### Identifying, among films that contain indium, a crystal of given ionisation energy

The aim is to identify, among 8 films that contain indium, a crystal whose ionisation energy is 5.00 eV within 0.04 eV. Candidates are calculated sequentially with r2SCAN, using VASP. Before these calculations, all structures were relaxed with PBE. The table below lists the band gap of each candidate, taken from earlier calculations.

```
candidate           crystal structure                   film  band gap (eV)
AlInAsP(11-20)                    R3m                 10.3 Å           1.20
GaIn4As3P2(100)                  Imm2                  4.2 Å           1.58
Al2Ga2InSb5(11-20)                R3m                  8.9 Å           0.98
In2S3(10-11)                     R-3c                  8.2 Å           1.82
AlIn2Sb2As(11-20)                P3m1                  6.7 Å           0.60
In3SbAsP(100)                    Imm2                 11.1 Å           0.70
InP(110)                  zinc blende                  8.4 Å           1.55
AlInP2(11-20)                       –  8 Å, P at the surface           1.80
```

For films that contain indium, earlier results indicate that the ionisation energy is mostly higher where the band gap is larger. This trend is used to select the next candidate. The first calculation, for AlInP2(11-20), gives 5.79 eV. As the result lies above the target, Al2Ga2InSb5(11-20) is chosen next for its smaller band gap of 0.98 eV. It yields 4.91 eV. From the last two results, a linear estimate locates the target at a band gap of about 1.06 eV. AlInAsP(11-20), at 1.20 eV, is the closest candidate left and gives 5.41 eV. The band gap of the wanted crystal is expected to lie between 0.98 eV and 1.20 eV, according to the results to date and the rule that guided the search. No untried candidate falls within these bounds, so the search ends here. The closest value, 4.91 eV, was obtained for Al2Ga2InSb5(11-20).